Search over 13 crystals that contain germanium for a mean nearest-neighbour distance of 2.4332 Å, within 0.0300 Å. One MS0 calculation per candidate, run in VASP. Known mean atomic mass of each candidate:

```
candidate,structure,mean atomic mass (u)
Si5GeSn2,Cmm2,56.3
TiVGe,P4/nmm,57.1
TiGeO4,I-4m2,30.7
Ga4GeSb2Te,I-42m,90.3
Ca2SiGeO6,Fm-3m,27.7
GeSnSeS,R3m,75.6
MgCdGe,half-Heusler,69.8
GeSiC2,P3m1,31.2
Ba2SiGeO6,Fm-3m,47.1
Al2Ga2GeSb2Te,C2,79.6
ZrTiGe,P4/nmm,70.6
Sr2SiGeO6,Fm-3m,37.2
Al4GeSb2Te,I-42m,69.0
```

Earlier results for crystals that contain germanium show that those with a higher mean atomic mass mostly have a larger mean nearest-neighbour distance. This guides the choice of the next candidate.

The search starts at Ga4GeSb2Te, which gives a mean nearest-neighbour distance of 2.5327 Å. The result is too high. Moving to a lower mean atomic mass, Al2Ga2GeSb2Te at 79.6 u gives 2.5401 Å. Al2Ga2GeSb2Te went the wrong way despite its mean atomic mass, so the mean atomic mass alone does not decide. Continuing. To bring the value down, ZrTiGe is chosen for its lower mean atomic mass (70.6 u). Result: 2.6370 Å. ZrTiGe does not follow the trend in mean atomic mass and moves away from the target. Proceeding with the remaining candidates. To bring the value down, Si5GeSn2 is chosen for its lower mean atomic mass (56.3 u). Result: 2.4440 Å. This crystal is the one that was looked for, and the search ends.